Matching a target density in YNiSb (half-Heusler) by varying the biaxial strain in the (001) plane

This search looks for the biaxial strain in the (001) plane that brings the density of YNiSb (half-Heusler) to 7.389 g/cm³, with a tolerance of 0.020 g/cm³, using PBEsol calculations run in VASP. The calculations are restricted to the following settings: -3.6, -2.4, -1.2 and 0 %.

Starting at 0 %, we obtain 7.256 g/cm³.

Because stretching a crystal usually lowers its density, a result that is too low tells us which side of the range to try next. We therefore choose -2.4 % and obtain 7.527 g/cm³.

A straight line through the last two runs reaches the target at about -1.2 %. The nearest available setting is -1.2 %, which gives 7.391 g/cm³.

This lies within the tolerance, which completes the search.